I had 8 crystals of space group P-6m2 that contain ruthenium and wanted one with a density of states near the Fermi level of 1.08 states/eV per atom, give or take 0.02 states/eV per atom. Using r2SCAN in GPAW, I calculated the density of states near the Fermi level for one candidate after another.

Each candidate's mean atomic mass was available before the search:

| candidate | mean atomic mass (u) |
|---|---|
| Ru3Si2 | 71.9 |
| RuMo3N4 | 55.6 |
| RhRu7 | 101.3 |
| RhRu9 | 101.3 |
| Pt3Ru5 | 136.3 |
| Zr3RuN4 | 53.8 |
| PtRu7 | 112.8 |
| PtRu9 | 110.5 |

In earlier results for crystals of space group P-6m2 that contain ruthenium, a higher mean atomic mass is mostly paired with a higher density of states near the Fermi level. I used that pattern to decide which candidate to try.

I began with Ru3Si2 and got 0.94 states/eV per atom. The value is too low, so the next candidate has a higher mean atomic mass: RhRu7, at 101.3 u, giving 0.81 states/eV per atom. That step with RhRu7 took me further from the target, which shows that the mean atomic mass is not everything. The search goes on. Since the value is too low, I chose Pt3Ru5, with a mean atomic mass of 136.3 u, which is higher. The result is 1.09 states/eV per atom. This is the crystal I was looking for, and the search ends after three runs.